### Finding a crystal with a chosen minimum optical phonon frequency among crystals with the half-Heusler structure that contain antimony

To find which of 10 crystals with the half-Heusler structure that contain antimony has a minimum optical phonon frequency of 142.92 cm⁻¹ within 4.00 cm⁻¹, candidates are calculated one at a time with PBEsol in VASP 6.6.1. The following values of mean nearest-neighbour distance come from earlier calculations on the candidates.

| candidate | mean nearest-neighbour distance (Å) |
|---|---|
| TiNiSb | 2.543 |
| VFeSb | 2.478 |
| HfRhSb | 2.694 |
| NbFeSb | 2.550 |
| MgHgSb | 2.946 |
| HoPtSb | 2.830 |
| MnPtSb | 2.659 |
| VOsSb | 2.605 |
| GdPtSb | 2.844 |
| LiZnSb | 2.730 |

In earlier results for crystals with the half-Heusler structure that contain antimony, mean nearest-neighbour distance and minimum optical phonon frequency have mostly moved in opposite directions, a larger mean nearest-neighbour distance going with a lower minimum optical phonon frequency. This helps decide which candidate to try.

For the first candidate, MgHgSb, the result is 95.44 cm⁻¹. The result is below the target. The next candidate, LiZnSb, has a smaller mean nearest-neighbour distance of 2.730 Å and gives 153.60 cm⁻¹. The result is above the target. The next candidate, HoPtSb, has a larger mean nearest-neighbour distance of 2.830 Å and gives 122.11 cm⁻¹. The search ended without a match. Judging by the results so far and the rule that guided the search, the wanted crystal should have a mean nearest-neighbour distance between 2.730 Å and 2.830 Å, but none of the untried candidates falls in that range. The closest result was that of LiZnSb, at 153.60 cm⁻¹.